Selection of a crystal with a chosen Debye temperature from crystals of space group Cm

Which of 11 crystals of space group Cm has a Debye temperature of 485 K, within 20 K? The Debye temperature is calculated with PET-MAD-S 1.6 in UPET, one candidate at a time. For each candidate, the volume per atom is already available from previous calculations.

| candidate | volume per atom (Å³) |
|---|---|
| Ba4CdSnAs4 | 33.40 |
| Tl3AsSeS2 | 28.64 |
| Ga3In3SbAs5 | 26.49 |
| Zr3Hf2TiN6 | 11.60 |
| Y3Sc3AlN7 | 12.48 |
| Al3GaPN3 | 12.66 |
| MgCdSn3Se5 | 25.40 |
| AlGaInBSb4 | 27.51 |
| YSc4Al2InN8 | 13.92 |
| GaIn2Sb2As | 30.59 |
| ZrHf2TiN4 | 11.29 |

In earlier results for crystals of space group Cm, the volume per atom and the Debye temperature mostly move in opposite directions: a larger volume per atom comes with a lower Debye temperature. The search uses this.

1. For the first candidate, MgCdSn3Se5, the calculated Debye temperature is 149 K.
2. The result falls short of the target. The next candidate should have a smaller volume per atom, and Zr3Hf2TiN6, at 11.60 Å³, is chosen. It yields 560 K.
3. A linear estimate places the target at a volume per atom of about 14.12 Å³. Among those not yet calculated, YSc4Al2InN8 comes closest with 13.92 Å³. It yields 485 K.

This crystal is the one sought, and the search ends.